Goal: find, among 16 crystals that contain tellurium, a crystal whose density is 5.419 g/cm³ within 0.100 g/cm³. Calculations use MACE-MPA-0+D3(BJ) in MACE, one candidate at a time.

The mean atomic mass of each candidate is already known and is listed below.

| candidate | structure | mean atomic mass (u) |
|---|---|---|
| CrGeTe3 | R-3 | 101.5 |
| BiPTe2 | P3m1 | 123.8 |
| In4Te3S3 | Cm | 93.8 |
| K2LaLuTe4 | C2/m | 112.8 |
| ZrTeO4 | Cmmm | 47.1 |
| LaCuTeO | P4/nmm | 86.5 |
| As2TeS2 | I4_1md | 68.3 |
| Te3O4 | Pmmm | 63.8 |
| TeSeO6 | P2_1/c | 37.8 |
| In2HgTe4 | I-4 | 134.4 |
| TeI | P-1 | 127.2 |
| As4Te4SeS | P2/m | 92.1 |
| Bi2Sb2Te5S | C2/m | 133.2 |
| BiTe | P-3m1 | 168.3 |
| Zn4TeSe3 | R3m | 78.3 |
| Sb8TeSe5S6 | Pm | 84.4 |

Among crystals that contain tellurium, a higher mean atomic mass has mostly gone with a higher density in earlier results, so the choice is made with that in mind.

1. First candidate: BiPTe2, with a density of 7.281 g/cm³.
2. Too high. Next is Te3O4, which has a lower mean atomic mass (63.8 u), giving 4.848 g/cm³.
3. A linear estimate from the last two results places the target near a mean atomic mass of 77.9 u. The closest remaining candidate is Zn4TeSe3 (78.3 u), which gives 5.377 g/cm³.

That matches the target within tolerance, and the search ends with this crystal.